For LiNbO3 (R3c), which biaxial strain in the (0001) plane brings the birefringence to -0.0868, give or take 0.0030? We find out by running r2SCAN in the unnamed plane-wave code. Keep in mind that the runs are limited to -2, -1, 0, +1 and +2 %.

The first run, at 0 %, gives -0.0572.

That is too high, and one run cannot tell us which way to go, so we try -1 % next. It gives -0.0439.

From a linear estimate, the target should lie near +2.2 %. The closest setting available is +2 %, giving -0.0882.

That meets the target, so we stop after three runs.